Goal: find the biaxial strain in the (001) plane at which the minimum direct gap of BeS2 (Cccm) is 0.98 eV, give or take 0.01 eV. The calculations are done with PBEsol in VASP 6.6.1. Runs can only be done at the following settings: 0, +1.5, +3 and +4.5 %.

We start at 0 % and get 1.10 eV. The first run already used the setting at one end of the range, and the result came out too high. That leaves only the settings on one side, so the next run uses +1.5 %, which gives 1.05 eV. A linear estimate based on the last two runs lands at about +3.6 %. The run at the nearest setting, +3 %, gives 1.00 eV. The last step went the right way but not far enough, so we go further, to +4.5 %. It gives 0.98 eV. With that, the result is inside the tolerance and no further runs are needed.